I was looking for one among 8 crystals that contain aluminium with a density of states at the Fermi level of 0.444 states/eV per atom, to within 0.010 states/eV per atom. Each candidate was calculated in turn in FLEUR MaX-R8.1 using WC. I used structures that had been relaxed beforehand with PBEsol. Each candidate's mean atomic mass was known in advance and is given here.

```
candidate         mean atomic mass (u)
AlAs (rock salt)                 50.95
TiAlW (P-6m2)                    86.23
AlBSbAs (Pmm2)                   58.62
AlW3 (Fm-3m)                    144.63
NbAlW (P-6m2)                   101.24
TaAlW (P-6m2)                   130.59
Al3Sn (C2/m)                     49.91
HfAlW (P-6m2)                   129.77
```

In earlier results for crystals that contain aluminium, the density of states at the Fermi level was mostly higher when the mean atomic mass was higher, which I used to pick the next candidate. My first pick was AlW3, with a result of 0.846 states/eV per atom. Since the value was too high, I went for TiAlW, with a lower mean atomic mass of 86.23 u. It came out at 0.445 states/eV per atom. The result was within the tolerance, so the search among the crystals ended here after two runs.